Substitution energy among mercury-doped crystals

Among 10 mercury-doped crystals, one is sought whose substitution energy equals 1.162 eV to within 0.200 eV. Candidates are calculated in turn with PBE, using the unnamed plane-wave code. For each of the candidates, the distance to the site's neighbours is already known from previous calculations and is shown below.

| candidate | crystal structure | defect | mean distance to neighbours (Å) |
|---|---|---|---|
| Al2Ga3InN6 | P-4m2 | Hg-doped, cell of 48 atoms | 2.253 |
| AlAgSe2 | I2_12_12_1 | Hg-doped, −1.5% biaxial strain in the (100) plane, cell of 32 atoms | 2.819 |
| Li2ZrTeO6 | R3 | Hg-doped, cell of 40 atoms | 2.182 |
| Ga4In2Sb5P | Pm | Hg-doped, cell of 24 atoms | 2.776 |
| InAg3O2 | R-3m | Hg-doped, cell of 24 atoms | 2.776 |
| Ga3InAs4 | Amm2 | Hg-doped, cell of 32 atoms | 2.614 |
| AlGaIn2P4 | P3m1 | Hg-doped, cell of 32 atoms | 2.556 |
| ScAlIn2N4 | P-42m | Hg-doped, cell of 32 atoms | 2.322 |
| Ag3Br2Cl | P-3m1 | Hg-doped, cell of 24 atoms | 3.028 |
| Mg2AgPd | Cmmm | Hg-doped, +1.2% biaxial strain in the (110) plane, cell of 32 atoms | 3.101 |

The choice follows a trend seen in earlier results for mercury-doped crystals, in which a larger distance to the site's neighbours mostly goes with a lower substitution energy.

The search begins with Hg-doped Al2Ga3InN6. Its substitution energy is calculated to be 2.924 eV. As the result exceeds the target, the next candidate should have a larger distance to the site's neighbours. Hg-doped AlGaIn2P4, with 2.556 Å, gives 2.129 eV. According to a linear estimate, a distance to the site's neighbours of approximately 2.925 Å should meet the target. The nearest of the remaining crystals is Hg-doped Ag3Br2Cl, whose distance to the site's neighbours is 3.028 Å, and the calculation gives 0.518 eV. The last two results, joined by a straight line, suggest a distance to the site's neighbours of about 2.839 Å. Among the candidates not yet calculated, Hg-doped AlAgSe2 (2.819 Å) is closest. It gives 1.012 eV. This crystal therefore meets the requirement, and the search ends.